## The band gap of WMoO6 (Pc) as a function of shear strain between [001] and [010]

At which shear strain between [001] and [010] does the band gap of WMoO6 (Pc) come to 1.948 eV, within 0.005 eV? We answer this with r2SCAN calculations in GPAW. Calculations are available only at 0, +1.2, +2.4 and +3.6 %.

The calculation at 0 %, the starting point, gives 2.043 eV.

The first run sat at the edge of the available settings and exceeded the target. The search therefore moved inward to +1.2 %, where the result was 2.025 eV.

We continue in the same direction to +3.6 %, since the previous step did not go far enough. This gives 1.947 eV.

The search ends at +3.6 %, where the result, 1.947 eV, agrees with 1.948 eV within the tolerance.